Goal: a lattice parameter a of 4.29 Å (within 0.01 Å) for InSbTe3 (Immm), to be reached by adjusting the pressure. All runs used PBE in VASP. The runs were limited to 0, 2, 4 and 6 GPa. No other settings were possible.

First run at 0 GPa: 4.42 Å. The value so far was too high. Since pressure usually shortens the lattice parameters, the next run used 4 GPa, on the side this pointed to, and gave 4.29 Å. This result was close enough to the target of 4.29 Å, within the tolerance, and the search was finished.